# Which biaxial strain in the (001) plane gives the wanted density for Si2GeSn3N8 (Pm)

The task is to find the biaxial strain in the (001) plane at which the density of Si2GeSn3N8 (Pm) reaches 4.99 g/cm³, within 0.02 g/cm³. Calculations with MACE-MPA-0 in MACE answer it. Only -2.4, -1.2, 0, +1.2 and +2.4 % can be used. Other settings are not available for runs.

The first run is at 0 %. It gives 5.12 g/cm³. The value so far is too high. It is known that stretching a crystal usually lowers its density. The next setting is therefore +2.4 %. It gives 4.98 g/cm³.

This lies within the tolerance. The search took two runs. Exactly 4.99 g/cm³ would lie at about +2.23 %. This follows from interpolation between the runs.